# On the biaxial strain in the (0001) plane required for a given density of GaIn3O6 (R3)

At what biaxial strain in the (0001) plane does the density of GaIn3O6 (R3) reach 6.83 g/cm³, to within 0.01 g/cm³? This question is addressed here by calculations with PBE in CP2K. The set of settings at which calculations were possible is limited to -3, -2, -1 and 0 %.

At 0 %, the initial run yields 6.76 g/cm³. Given that the present result is too low, and given that stretching a crystal usually lowers its density, the appropriate next setting is −2 %. It gives 6.90 g/cm³. A straight line through the preceding two runs meets the target at approximately −1.0 %. Since −1 % is the nearest setting available, the calculation is made there, giving 6.83 g/cm³. The result is therefore within the tolerance, and the search concludes.

The following table gathers the runs described in this section, listed in the order in which they were performed.

```json
[
  {"strain (%)": 0, "density (g/cm³)": 6.76},
  {"strain (%)": -2, "density (g/cm³)": 6.90},
  {"strain (%)": -1, "density (g/cm³)": 6.83}
]
```